Finding a target Young's modulus among crystals with the cubic Laves structure

I looked among 12 crystals with the cubic Laves structure for a Young's modulus of 189.5 GPa, within 6.0 GPa. The Young's modulus was calculated for one candidate after another, with PBEsol in GPAW 26.7.0. The table below lists the formation energy of each candidate, taken from earlier calculations.

| candidate | formation energy (eV/atom) |
|---|---|
| HfAl2 | -0.4472 |
| ZrZn2 | -0.3151 |
| TiZn2 | -0.2159 |
| SrCo2 | 0.3961 |
| ZrCd2 | -0.0789 |
| LaPt2 | -1.0547 |
| HfNi2 | -0.5048 |
| CaAl2 | -0.3398 |
| BaAl2 | -0.2423 |
| HfZn2 | -0.2388 |
| ZrMo2 | -0.1361 |
| MgRu2 | 0.2292 |

For crystals with the cubic Laves structure, earlier results indicate that a higher formation energy mostly goes with a smaller value of Young's modulus, and I chose the candidates with this in mind.

The first candidate is BaAl2, and its Young's modulus comes out as 80.5 GPa. The result lies below the target, so the next candidate was LaPt2, with a lower formation energy of -1.0547 eV/atom. Its result is 185.7 GPa. This crystal is the one I was looking for.